Goal: find the pressure at which the maximum zone-centre phonon frequency without LO shift of Sb (R-3m) reaches 133.32 cm⁻¹, within 2.00 cm⁻¹. We run PBE calculations in VASP. The setup allows runs at 0, 2, 4, 6 and 8 GPa and at no other settings.

At 0 GPa the calculation returns 145.47 cm⁻¹. Since the first run already uses an extreme setting and its value is too high, the search can only move one way. 2 GPa is next and gives 140.20 cm⁻¹. The linear estimate from the last two runs points to 4.6 GPa. We run at 4 GPa, the closest setting we have, and get 133.30 cm⁻¹. We stop at 4 GPa, where the value of 133.30 cm⁻¹ meets the target. The search uses three runs.